# Mean nearest-neighbour distance across crystals of space group R3m: search for a target value

Among 9 crystals of space group R3m, we look for a mean nearest-neighbour distance of 2.14 Å, to within 0.02 Å, running r2SCAN in the unnamed plane-wave code for one candidate after another. Listed below: the known mean atomic mass of all candidates.

| candidate | mean atomic mass (u) |
|---|---|
| CuSiAsS | 50 |
| InBAs2 | 69 |
| Ga2BiSb | 118 |
| KLiNb2O6 | 33 |
| Al7Sb6As | 71 |
| GaIn6Sb7 | 115 |
| InCdSbS | 95 |
| Al2In3P5 | 55 |
| GaAl3As4 | 56 |

Among crystals of space group R3m, earlier results show that a higher mean atomic mass mostly goes with a larger mean nearest-neighbour distance, and the choice follows this. The first candidate is GaIn6Sb7, and its mean nearest-neighbour distance comes out as 2.80 Å. That is too high, so a crystal with a lower mean atomic mass is next: CuSiAsS, whose mean atomic mass is 50 u. It gives 2.22 Å. Drawing a straight line through the last two points suggests a mean atomic mass of roughly 41 u, so KLiNb2O6 (33 u) is next. It gives 1.95 Å. Search closed without a match. Based on the results so far and the rule guiding the search, the wanted crystal should have a mean atomic mass between 33 u and 50 u, but no untried candidate falls in that range. The closest result was that of CuSiAsS, at 2.22 Å.